## A target substitution energy among sodium-doped crystals that contain carbon

We seek a crystal among 8 sodium-doped crystals that contain carbon with a substitution energy of 3.8 eV, within 0.1 eV. The substitution energy is computed for one candidate at a time. The calculations use PET-MAD-S 1.6 in UPET.

The change in volume per atom of every candidate is known from earlier calculations. It is shown below.

| candidate | crystal structure | defect | change in volume (%) |
|---|---|---|---|
| Zr3Ta2C5 | R-3m | Na-doped, cell of 30 atoms | 0.132 |
| Sc2C | CdI2 type | Na-doped, cell of 27 atoms | 2.949 |
| Sc4C3 | I-43d | Na-doped, cell of 28 atoms | 0.768 |
| ZrHfCN | R3m | Na-doped, cell of 28 atoms | 0.367 |
| HfTiCN | R3m | Na-doped, cell of 28 atoms | 0.082 |
| ZrHf3C4 | Pmmm | Na-doped, cell of 32 atoms | 0.403 |
| ZrTiC2 | R-3m | Na-doped, cell of 28 atoms | 0.181 |
| ZrHfC | Pmn2_1 | Na-doped, cell of 24 atoms | 1.060 |

We limit the rule to sodium-doped crystals that contain carbon. For these, earlier results show that a larger change in volume per atom mostly means a lower substitution energy. The next candidate is chosen accordingly. First candidate: Na-doped ZrHf3C4, with a substitution energy of 6.5 eV. The value is too high. We choose Na-doped Sc2C, whose change in volume per atom is larger, at 2.949 %. It returns 2.2 eV. The result lies below the target. So we move to a smaller change in volume per atom. Na-doped ZrHfC, with 1.060 %, gives 3.1 eV. The value is too low. We choose Na-doped Sc4C3, whose change in volume per atom is smaller, at 0.768 %. It returns 3.8 eV. This crystal meets the target of 3.8 eV. The search stops here.